Matching a target static permittivity within a set of crystals that contain nitrogen

We have 11 crystals that contain nitrogen. We want one whose static permittivity is 17, give or take 2. The static permittivity comes from PBE calculations in VASP, one crystal after another. We already know the minimum direct gap of every candidate from earlier calculations. Here they are.

```
candidate     structure  minimum direct gap (eV)
ScAlGa2N4         P-42m                    2.729
NaNO2              Imm2                    2.620
LiMgN      half-Heusler                    2.332
Hf2SN2            P-3m1                    1.954
BC2N               Pmm2                    1.876
Sc2AlInN4            Cm                    1.598
BaTeCNCl         P2_1/m                    2.705
GaN           NiAs type                    1.319
Li2SnN2           P-3m1                    2.025
Y2ScInN4           C2/m                    1.448
Al3PN2           Cmc2_1                    2.610
```

Earlier results for crystals that contain nitrogen give a useful rule. A larger minimum direct gap mostly comes with a lower static permittivity. So the minimum direct gap guides the choice. For Y2ScInN4, the first candidate, the static permittivity is 55. This is too high. So the next crystal should have a larger minimum direct gap. We take LiMgN, with minimum direct gap 2.332 eV. It gives 11. The result is below the target. Next: a crystal with a smaller minimum direct gap, namely Hf2SN2 (1.954 eV). Result: 24. A straight line through the last two results reaches the target at a minimum direct gap near 2.158 eV. The closest candidate still left is Li2SnN2 (2.025 eV), which gives 18. This crystal meets the target of 17. The search ends after four runs.